Selecting from crystals of space group Cmmm for a required net spin moment per atom

The question here is which of 9 crystals of space group Cmmm has a net spin moment per atom of 1.673 μB, within 0.060 μB. We calculate the net spin moment per atom for one candidate at a time, using rSCAN in VASP 6.6.1. Before these calculations, the structures were relaxed with a different method, PBE. The candidates and their density of states near the Fermi level, as known from earlier calculations, are these:

```
candidate,DOS within 0.2 eV of the Fermi level (states/eV per atom)
FeCoNi2,0.6
TiTaO4,0.5
NbRuO4,0.4
FeCoPd2,0.7
CrCoCl2F2,0.6
Co3Rh,0.9
VCrO4,0.3
FeCoPt2,0.6
Fe3Co2Pt,0.7
```

Among crystals of space group Cmmm, a higher density of states near the Fermi level mostly goes with a larger net spin moment per atom, according to earlier results. This guided which candidate to try next. We start with FeCoPd2, which gives 1.480 μB. Since the value is too low, the next choice is Co3Rh, with a higher density of states near the Fermi level of 0.9 states/eV per atom. Its result is 1.669 μB. That matches the target of 1.673 μB, and the search stops after two runs.